Locating the biaxial strain in the (100) plane at which Ca3Zr3Sn2C2 (P-4m2) reached the desired volume per atom

For Ca3Zr3Sn2C2 (P-4m2), the aim was to find the biaxial strain in the (100) plane at which the volume per atom came to 20.18 Å³, to within 0.03 Å³. This was done by calculations with PBEsol, using GPAW. No settings other than -1, -0.5, 0, +0.5 and +1 % could be used for the runs.

Starting at 0 %, the calculation gave 20.52 Å³.

So far the result had been too high. It is known that stretching a crystal usually gives it more volume. The search therefore moved to -0.5 %, and this gave 20.36 Å³.

By a linear estimate through the last two points, the target lay at about -1.06 %. At -1 %, the nearest setting that could be used, the result was 20.19 Å³.

The result was therefore close enough to the target of 20.18 Å³, and no further runs were made.